Finding the pressure at which Cd3BiAs2N (P-6m2) reaches a target volume per atom

At what pressure does Cd3BiAs2N (P-6m2) reach a volume per atom of 25.1 Å³, within 0.1 Å³? Calculations with PBE in SIESTA 5.4.2 can answer that, as follows. Runs can be set up at 0, 1.5, 3, 4.5 and 6 GPa, but not at any setting other than these.

At 0 GPa the result is 27.5 Å³. The value so far is too high. Since pressure lowers the volume per atom, the next setting to try is 1.5 GPa, which gives 26.8 Å³. A linear estimate based on the last two runs suggests 5.1 GPa. The closest setting is 4.5 GPa, and the calculation there gives 25.6 Å³. The linear estimate from the last two runs is about 5.8 GPa. The nearest setting I can use is 6 GPa, and it gives 25.1 Å³. That counts as a match for the target, and the search is finished after four runs.